What biaxial strain in the (001) plane puts the minimum direct gap of AlGaO3 (Cm) at 3.163 eV? Within 0.020 eV is good enough. We try settings one by one with PBEsol in VASP 6.6.1. Runs are possible at -0.75, 0, +0.75 and +1.5 %. That's the full list.

At 0 %, the result is 3.270 eV. That's our starting point. We're above the target. Which way to move? One run can't say. So we try -0.75 %, and get 3.366 eV.

Put a straight line through those two points. The target sits at roughly +0.84 %. We run +0.75 %, the nearest setting, and get 3.160 eV. That is within the tolerance. We stop here.